Runs with PET-OMAD-S in UPET determine at which pressure the lattice parameter c of TaNbS5 (I4mm) equals 11.20 Å, within 0.04 Å. Only the settings 0, 1, 2 and 3 GPa are available for runs.

At 3 GPa, the first calculation yields 10.49 Å.

Because pressure usually shortens the lattice parameters, a result that is too low points to 1 GPa as the next setting. That run gives 11.00 Å.

A straight line through the last two runs reaches the target at about 0.2 GPa. The nearest available setting is 0 GPa, which gives 11.20 Å.

The target of 11.20 Å is met within the tolerance, so no further run is needed.